Which of 9 films that contain oxygen has an electron affinity of 2.0 eV, within 0.1 eV? The electron affinity is calculated with r2SCAN in VASP 6.6.1, one candidate at a time. The structures used here had earlier been relaxed with PBEsol.

The following values of band gap for the candidates come from earlier calculations.

\begin{tabular}{lrrr}
\hline
candidate & crystal structure & film & band gap (eV) \\
\hline
LaBO3(010) & – & 8 Å, O at the surface & 4.04 \\
ZnO(110) & zinc blende & 9.7 Å & 1.55 \\
GeSnO4(001) & P-42\_1m & 12.2 Å & 0.52 \\
Li2CO3(001) & C2/c & 11.2 Å & 5.77 \\
NbGaO4(100) & C2/m & 11.9 Å & 3.71 \\
ZrO2(100) & P4\_2/nmc & 14.3 Å & 3.97 \\
La2MgHfO6(11-20) & – & 11 Å, O at the surface & 4.32 \\
NbVO4(010) & Pmma & 3.9 Å & 0.16 \\
Ge2N2O(110) & Cmc2\_1 & 19.7 Å & 2.56 \\
\hline
\end{tabular}

For films that contain oxygen, earlier results show that the electron affinity is mostly smaller when the band gap is larger, so the next candidate is chosen with that in mind.

The first candidate is Ge2N2O(110), and its electron affinity comes out as 4.3 eV. The result is too high. Next is Li2CO3(001), whose band gap is larger at 5.77 eV, and it gives 0.7 eV. A linear estimate puts the target near a band gap of 4.61 eV, so La2MgHfO6(11-20), the nearest remaining at 4.32 eV, comes next. The result is 1.7 eV. Linear estimate from the last two results: a band gap of about 3.89 eV. The closest remaining candidate is ZrO2(100), at 3.97 eV, giving 2.0 eV. This crystal meets the target within the tolerance, which ends the search.